### Zn3Cd3Te2C2 (Cmm2): the biaxial strain in the (001) plane that gives a chosen volume per atom

This section asks which biaxial strain in the (001) plane gives Zn3Cd3Te2C2 (Cmm2) a volume per atom of 20.869 Å³, within 0.040 Å³, and answers it with PBE calculations in GPAW. Calculations can be done at 0, +1.2, +2.4 and +3.6 % and at no other setting.

The search begins at 0 %, with a result of 20.586 Å³. It is known that stretching a crystal usually gives it more volume. With the current value too low, the search continues at +2.4 %, which yields 21.103 Å³. A straight line through the two latest results crosses the target near +1.3 %. The closest available setting is +1.2 %, and it yields 20.843 Å³. This agrees with 20.869 Å³ to within the tolerance, and the search is complete.